For CdTe (zinc blende), which thickness of a film with (110) faces gives a minimum direct gap of 1.298 eV, within 0.020 eV? We answer this with calculations in the unnamed plane-wave code, using PBEsol. Runs are possible at 6.9, 9.2, 11.5 and 13.8 Å and at no other settings.

We begin at 6.9 Å, which gives 1.515 eV. With the first setting already at the limit of the range and its result too high, every remaining candidate lies on one side. Next in line is 9.2 Å, with a result of 1.438 eV.

The last step helped but did not reach the target. The next run, further along at 11.5 Å, gives 1.300 eV. The value lies inside the tolerance, so the search finishes with three runs.

Taken together, the runs form the table below, arranged in the order in which they were made.

| thickness (Å) | minimum direct gap (eV) |
|---|---|
| 6.9 | 1.515 |
| 9.2 | 1.438 |
| 11.5 | 1.300 |